Among 13 crystals that contain carbon, a crystal with a maximum zone-centre phonon frequency without LO shift of 804.2 cm⁻¹ ± 30.0 cm⁻¹ is sought. Candidates are calculated one after another using CP2K at the LDA level.

Values of mean nearest-neighbour distance from earlier calculations are given for all candidates in the following table.

```json
[
  {"candidate": "Sc2BC2 (I4/mmm)", "mean nearest-neighbour distance (Å)": 1.76},
  {"candidate": "SnPbSeC (P3m1)", "mean nearest-neighbour distance (Å)": 2.40},
  {"candidate": "Al4C3 (R-3m)", "mean nearest-neighbour distance (Å)": 1.94},
  {"candidate": "GeC (P6_3/mmc)", "mean nearest-neighbour distance (Å)": 1.83},
  {"candidate": "MoSiC2 (P3m1)", "mean nearest-neighbour distance (Å)": 1.91},
  {"candidate": "ZrSi2Ge2C (Imm2)", "mean nearest-neighbour distance (Å)": 2.08},
  {"candidate": "GeC (P6_3mc)", "mean nearest-neighbour distance (Å)": 1.95},
  {"candidate": "Si5Ge4C (Imm2)", "mean nearest-neighbour distance (Å)": 2.18},
  {"candidate": "Si3C (P-4m2)", "mean nearest-neighbour distance (Å)": 2.04},
  {"candidate": "Si2GeC (Pmm2)", "mean nearest-neighbour distance (Å)": 2.06},
  {"candidate": "Si5C7 (Amm2)", "mean nearest-neighbour distance (Å)": 1.65},
  {"candidate": "Si3Sn2C (P3m1)", "mean nearest-neighbour distance (Å)": 2.19},
  {"candidate": "Si4SnC5 (P3m1)", "mean nearest-neighbour distance (Å)": 1.88}
]
```

The choice of candidates is guided by earlier results for crystals that contain carbon, in which a larger mean nearest-neighbour distance mostly goes with a lower maximum zone-centre phonon frequency without LO shift.

The search begins with Si5Ge4C, giving 738.3 cm⁻¹.

Being below the target, the result points to a smaller mean nearest-neighbour distance. For ZrSi2Ge2C (mean nearest-neighbour distance 2.08 Å), the calculation gave 747.4 cm⁻¹.

As the last result is too low, Si3C, with a smaller mean nearest-neighbour distance (2.04 Å), was calculated next and gave 638.7 cm⁻¹.

Against the expected trend, Si3C moved the value further from the target. Factors other than the mean nearest-neighbour distance therefore play a part, and the search goes on. To bring the value up, the next pick had a smaller mean nearest-neighbour distance. It was MoSiC2, whose mean nearest-neighbour distance was 1.91 Å, and the result was 789.8 cm⁻¹.

With this result inside the tolerance, the search among the crystals was concluded after four runs.